This search covers 10 crystals of space group Amm2. The target transverse speed of sound is 2.49 km/s, with a tolerance of 0.10 km/s. One candidate at a time is calculated with PBEsol, using VASP. The following table lists the volume per atom of the candidates. Each value is taken from earlier calculations.

\begin{tabular}{lr}
\hline
candidate & volume per atom (Å³) \\
\hline
AlGaIn2Sb4 & 31.7 \\
Al3GaSb4 & 29.2 \\
La2AlSi & 26.2 \\
CsRbCu2O4 & 20.5 \\
Nb2VCN2 & 10.1 \\
ZnSiO3 & 13.1 \\
Cd4SeS3 & 25.6 \\
B4SbP3 & 13.1 \\
ZrPN3 & 14.5 \\
Mg3ZnTeSe2S & 25.8 \\
\hline
\end{tabular}

For crystals of space group Amm2, earlier results link volume per atom and transverse speed of sound. When the volume per atom is larger, the transverse speed of sound is mostly lower. This guides the search.

1. The first candidate is AlGaIn2Sb4. Its transverse speed of sound comes out at 2.08 km/s.
2. The result is too low. The search moves to a smaller volume per atom. The next candidate is Al3GaSb4, at 29.2 Å³. It yields 2.54 km/s.

This value is close enough to 2.49 km/s. The search is complete after two runs.